A search of crystals of space group R3m for a given minimum direct gap

Which of 10 crystals of space group R3m has a minimum direct gap of 1.190 eV, within 0.100 eV? The minimum direct gap is calculated for one candidate at a time with PBEsol in Quantum ESPRESSO 7.5. The following table lists the candidates with their mean atomic mass, which is known beforehand.

<table>
<tr><th>candidate</th><th>mean atomic mass (u)</th></tr>
<tr><td>Zr2HfTiO8</td><td>44.73</td></tr>
<tr><td>Cd5Te4Se</td><td>115.14</td></tr>
<tr><td>AlIn6As3P4</td><td>76.04</td></tr>
<tr><td>Al7Sb4P3</td><td>54.92</td></tr>
<tr><td>Al4Sb3P</td><td>63.02</td></tr>
<tr><td>BaZnTeSe</td><td>102.32</td></tr>
<tr><td>Ti5Pt5Si2Ge3</td><td>99.25</td></tr>
<tr><td>NaAsTeSe</td><td>76.12</td></tr>
<tr><td>KCNO</td><td>20.28</td></tr>
<tr><td>CaTiO3</td><td>27.19</td></tr>
</table>

Among crystals of space group R3m, a higher mean atomic mass has mostly gone together with a smaller minimum direct gap in earlier results. The search uses this as a guide.

1. Cd5Te4Se is calculated first, and its minimum direct gap is 0.331 eV.
2. The value is too low. We move to a lower mean atomic mass and take Ti5Pt5Si2Ge3 (99.25 u), which gives 1.252 eV.

That is within the tolerance, so this is the crystal the search was meant to find.